A density of 9.1 g/cm³ is wanted, within 0.5 g/cm³. The candidates are 11 crystals of space group P4/mmm. Each is calculated in turn, with PET-OMat-S in UPET.

The table below gives the known mean atomic mass of every candidate.

```
candidate   mean atomic mass (u)
SrLi4Se2I2                  58.6
ScHfN2                      62.9
ScAgSe2                     77.7
MnNi2Si                     50.1
Mg2ZnCdO4                   36.3
La2PN                       80.7
LaSnPb2                    168.0
SmTi2AlN                    57.4
TiTaAl2Co4                  64.8
AuPt                       196.0
ZnPt6Sn                    169.3
```

Earlier results are available for crystals of space group P4/mmm. They show that those with a higher mean atomic mass mostly have a higher density, and the candidates are chosen accordingly. For ZnPt6Sn, taken first, a density of 17.7 g/cm³ is found. Too high a value is found. Next comes ScAgSe2, whose mean atomic mass is lower, at 77.7 u. The result is 6.0 g/cm³. The value is too low. The next candidate, La2PN, has a higher mean atomic mass (80.7 u). For it, 5.7 g/cm³ is obtained. Against the rule of thumb, La2PN led away from the target. Clearly, the mean atomic mass does not decide everything. Further candidates are tried. Since the result was too low, we chose LaSnPb2, with a higher mean atomic mass (168.0 u). Its result was 9.3 g/cm³. With this crystal, the search is complete after four runs.